# Adjusting strain along [110] under uniaxial stress to reach a target transverse strain for NbRu (P4/mmm)

Search over strain along [110] under uniaxial stress for NbRu (P4/mmm): the transverse strain should come to 0.947 % within 0.090 %. Calculations: PBEsol, GPAW 26.7.0. Calculations can be done at -2.4, -1.2, +1.2 and +2.4 % only.

At -1.2 % the calculation gives 0.482 %. The value so far is too low. Since a crystal that is stretched in one direction usually shrinks across it, the next setting is -2.4 %, which gives 0.989 %. That is near enough to 0.947 %, so the search ends after two runs. Interpolated, the setting for exactly 0.947 % is about -2.30 %.